### Search over pressure for a target change in volume per atom in Ba3MgNb2O9 (P-3m1)

Sought here is the pressure that gives Ba3MgNb2O9 (P-3m1) a change in volume per atom of -2.269 % within 0.300 %. The values come from r2SCAN in VASP 6.6.1. Sampling is restricted to 2.5, 5, 7.5 and 10 GPa, with nothing in between.

The search begins at 5 GPa, with a result of -3.181 %. That is too low, and one run does not show which way to go, so a second run follows at 7.5 GPa. It gives -4.578 %.

Drawing a straight line through the last two points puts the target near 3.4 GPa, so 2.5 GPa comes next and gives -1.663 %. Neither 2.5 GPa nor 5 GPa hits the target of -2.269 % within the tolerance, although the two neighbouring settings bracket it. With -1.663 %, 2.5 GPa comes closest. On a straight line between their results, the target falls at about 3.5 GPa.